Using PBE0 in Quantum ESPRESSO, we look for the strain along [0001] under uniaxial stress at which YScO3 (R3c) reaches a band gap of 6.743 eV, allowing 0.010 eV either way. Before these calculations, all structures were relaxed with r2SCAN. Only a fixed set of settings is available for runs, namely -2.25, -1.5, -0.75 and 0 %.

The first result, at -1.5 %, is 6.819 eV.

The value is too high, but one run does not show the direction. We try 0 % next and get 6.981 eV.

Drawing a straight line through the last two results puts the target near -2.20 %. We run the closest setting, -2.25 %, and get 6.736 eV.

The target of 6.743 eV is met within the tolerance, and the search ends here.